The aim is to find the biaxial strain in the (100) plane at which Zr2HfCo6Si6 (C2/m) attains a mean nearest-neighbour distance of 2.375 Å (tolerance 0.001 Å). Calculations with SevenNet-l3i5 in SevenNet 0.13.0 are used to answer this. The admissible settings are limited to 0, +1, +2 and +3 %.

The search begins at +2 %, which gives 2.383 Å. At this stage the result is too high. It is known that stretching a crystal usually moves its atoms apart. The search therefore moves to 0 %, where the value is 2.368 Å.

The straight line through the previous two results meets the target at about +0.9 %. Taking the nearest available setting, +1 %, the value obtained is 2.375 Å. This lies within the tolerance, and the search ends here.